Search for a target volume per atom among crystals that contain scandium

The aim is to find, among 17 crystals that contain scandium, one with a volume per atom of 15.46 Å³ within 0.20 Å³. Candidates are calculated one after the other with SevenNet-l3i5 in SevenNet. The known mean atomic mass of the candidates is as follows.

```
candidate    structure  mean atomic mass (u)
Sc2CdO4            I-4                 38.05
Sc5AlN6           P31m                 27.98
ScNbFeRu          P4mm                 73.69
Ba2ScTaO6         Pmm2                 59.66
Sc2Ti2O7         Fd-3m                 27.06
ScVNi2          P4/mmm                 53.32
Sc2AlBN4            Pm                 22.97
ScTaO4           I-4m2                 48.32
ScAlGa2N4           Cm                 33.43
Sc2O3            P-3m1                 27.58
YScTi2O7            C2                 31.05
Y2Sc2InN5       I4/mmm                 45.26
La3ScO6             R3                 55.77
ScVMo2            P2/m                 71.95
ScHfN2          P4/mmm                 62.87
Na3Sc3Ga2N6        P-6                 30.52
ScZn2InO5     P6_3/mmc                 41.17
```

For crystals that contain scandium, earlier results indicate that the volume per atom is mostly larger where the mean atomic mass is higher. The choice of candidates follows this.

A first calculation for ScVNi2 gives 14.12 Å³. The result falls short of the target. The next candidate therefore has a higher mean atomic mass: ScHfN2 (62.87 u), which gives 11.50 Å³. Against the rule of thumb, the value for ScHfN2 departs from the target. The mean atomic mass is therefore only a partial guide, and the search continues. Being below the target, this calls for a higher mean atomic mass. ScNbFeRu, at 73.69 u, gives 15.55 Å³. The crystal matches the target value 15.46 Å³ within the tolerance, which ends the search.